Finding the biaxial strain in the (110) plane at which SrVO3 (cubic perovskite) reaches a target mean nearest-neighbour distance

Which biaxial strain in the (110) plane gives SrVO3 (cubic perovskite) a mean nearest-neighbour distance of 2.110 Å? We accept results within 0.001 Å. The calculations use UPET with PET-OMat-S. The choice is limited to -1.5, -1, -0.5 and 0 %. A run at a setting in between is not possible.

Our first calculation is at 0 %. It yields 2.117 Å. The last run gives a value that is too high. The next setting follows from the fact that stretching a crystal usually moves its atoms apart. It is -1 %, and it gives 2.102 Å.

Fit a straight line to the last two points. It predicts the target at about -0.47 %. So we try -0.5 %, which gives 2.110 Å. This is close enough to 2.110 Å. The search ends after three runs.